We have 11 crystals of space group I-4m2 and want one with a band gap of 1.34 eV, within 0.09 eV. The band gap is calculated for one candidate at a time, with WC using SIESTA 5.4.2.

Each candidate's mean atomic mass is known in advance. The values are as follows.

\begin{tabular}{lr}
\hline
candidate & mean atomic mass (u) \\
\hline
Hg5Se4S & 135.1 \\
In3SbN2 & 82.4 \\
HfTiO4 & 48.4 \\
PdPtSi & 109.9 \\
LuScV2O8 & 37.5 \\
Be2HgTe2Se & 92.1 \\
Al2AgAsSe2 & 65.8 \\
CaMgNCl & 28.5 \\
In2AgAsSe2 & 95.1 \\
CaGaCuP2 & 47.1 \\
Ga5AsP4 & 54.7 \\
\hline
\end{tabular}

For crystals of space group I-4m2, a higher mean atomic mass has mostly gone together with a smaller band gap in earlier results. We use this to decide which candidate to try.

The search starts with HfTiO4, which gives 2.21 eV.

This is too high, so a crystal with a higher mean atomic mass comes next: In3SbN2, with 82.4 u. It gives 0.00 eV.

A straight line through the last two results puts the target at a mean atomic mass of about 61.8 u. Of the remaining candidates, Al2AgAsSe2 comes nearest, with 65.8 u, and gives 0.89 eV.

A linear estimate from the two most recent results suggests a mean atomic mass of roughly 57.4 u. The closest candidate left is Ga5AsP4, at 54.7 u, which yields 1.42 eV.

For Ga5AsP4 we obtain 1.42 eV, which meets the target. In total the search needed four runs.